At which biaxial strain in the (010) plane does the mean nearest-neighbour distance of ZrHfTi2N2 (P2_1) come to 2.1251 Å, within 0.0020 Å? Calculations with PET-OMat-S, run in UPET 0.3.1, are used to settle this. Runs are possible only at the following settings: -3.6, -2.4, -1.2 and 0 %.

Starting at -2.4 %, the workflow obtains 2.1308 Å. It is known that stretching a crystal usually moves its atoms apart. With the value so far too high, the workflow continues on the side this indicates and calculates -3.6 %, which yields 2.1218 Å. No available setting meets the tolerance. The target of 2.1251 Å lies between the results of the neighbouring settings -3.6 % and -2.4 %, but both miss it by too much. Of the two, -3.6 % comes closest with 2.1218 Å, and linear interpolation places the target at roughly -3.2 %.